Finding the right strain along [010] under uniaxial stress for a chosen volume per atom in Si3Ge4Sn (Amm2)

For Si3Ge4Sn (Amm2), the aim is a volume per atom of 22.97 Å³, within 0.03 Å³. The question is what strain along [010] under uniaxial stress gets there, and PBEsol calculations in GPAW 26.7.0 answer it. Not every setting is open to calculation. Runs can be carried out at -1.2, 0, +1.2 and +2.4 % only.

The search opens at 0 %, with a result of 23.06 Å³.

The result so far is too high, and physics points the way: stretching a crystal usually gives it more volume. Moving accordingly to -1.2 % gives 22.90 Å³.

Here the search comes up empty. Results for the neighbouring settings -1.2 % and 0 % enclose the target of 22.97 Å³, but both miss the tolerance. Closest is -1.2 %, at 22.90 Å³, and a straight line between the two results meets the target near -0.7 %.